Which share of Se replaced by N gives ScSe (rock salt) a transverse speed of sound of 4.91 km/s, within 0.20 km/s? Calculations with PET-OMAD-S in UPET 0.3.1 will tell us. Before guessing, remember that the setting can only be 0, 25, 75 and 100 %, because those are the runs we are able to do.

We start at 0 % and get 2.83 km/s.
Look at where we started: an end of the range, and the value was already too low. Only one direction is left, so we go to 75 %, which gives 5.02 km/s.
Close enough to 4.91 km/s, and the search ends after two runs.
An interpolation between the runs gives about 71.2 % as the setting for exactly 4.91 km/s.